Among crystals of space group P6_3/mmc, a crystal with a given mean nearest-neighbour distance

Among 13 crystals of space group P6_3/mmc, the aim is to find one with a mean nearest-neighbour distance of 2.8424 Å, within 0.0300 Å, by calculating the mean nearest-neighbour distance with PBE+D3(BJ) in GPAW for one candidate after another.

For every candidate the mean atomic mass is already known, as listed below.

```
candidate  mean atomic mass (u)
GaInO2                       54
InTe                        121
RhSe2                        87
PdS2                         57
NiTe2                       105
LiAgGe                       62
TaS2                         82
SnSe2                        92
VSe2                         70
AlInO3                       38
MgAg3                        87
HfS2                         81
SrAgAs                       90
```

For crystals of space group P6_3/mmc, earlier results indicate that the mean nearest-neighbour distance is mostly larger where the mean atomic mass is higher. The search uses this as a guide. First comes SnSe2, with a mean nearest-neighbour distance of 2.8077 Å. Since the result is too low, the next candidate has a higher mean atomic mass. This is NiTe2, at 105 u, and it gives 2.5771 Å. Against expectation, NiTe2 led away from the target, so factors besides the mean atomic mass matter. The search continues nonetheless. Since the result is too low, the next candidate has a higher mean atomic mass. This is InTe, at 121 u, and it gives 2.8138 Å. The crystal thus meets the target within the tolerance, and the search ended.